## Finding the share of Se replaced by S that gives WSe2 (single layer) a target lattice parameter a

We determine, through calculations with PBE in CP2K 2026.2, the share of Se replaced by S at which the lattice parameter a of WSe2 (single layer) equals 3.2028 Å within 0.0070 Å. Runs were possible at 0, 33.3, 50, 83.3 and 100 % and at no other settings, which limits the question to these points.

At 100 %, the initial run gives 3.1846 Å.

With the first run at a limit of the range and its value too low, the search could move in one direction only. It turned next to 50 %, and the result was 3.2496 Å.

Following a linear estimate of about 86 % from the last two runs, we take the closest available setting, 83.3 %, which gives 3.2057 Å.

That is close enough to the target of 3.2028 Å, and the search is complete after three runs.

All of these runs are collected in the following table in the order in which they were carried out.

| share replaced (%) | a (Å) |
|---|---|
| 100 | 3.1846 |
| 50 | 3.2496 |
| 83.3 | 3.2057 |